**A search among crystals of space group P4/mmm that contain lead for a prescribed elastic constant C13**

Among 13 crystals of space group P4/mmm that contain lead, a crystal is sought whose elastic constant C13 equals 77 GPa to within 1 GPa. Candidates are calculated one after the other with PET-OMAD-S in UPET.

The following table lists the formation energy of the candidates, taken from earlier calculations.

```
candidate,formation energy (eV/atom)
Li2AlPb,-0.153
Li2GaPb,-0.244
Pb2SeS,-0.529
Li2PbSbN,-0.012
Y6GaPbB2,-0.360
Mg2PbPBr3,-0.899
Sn2Pb2TeSe3,-0.414
Li2InPb,-0.297
Y6InPbC2,-0.636
LaAgPb5,-0.145
Li2PbPN,-0.022
InAg6Pb,0.024
Cs2SnPbCl6,-1.511
```

In earlier results for crystals of space group P4/mmm that contain lead, the formation energy and the elastic constant C13 mostly rise together: a higher formation energy goes with a higher elastic constant C13. This is used to select candidates.

A first calculation for Li2GaPb yields 27 GPa. As the value falls short of the target, the next candidate is chosen with a higher formation energy. This is InAg6Pb (0.024 eV/atom), which yields 77 GPa. The result matches the target of 77 GPa, so this is the crystal that was looked for.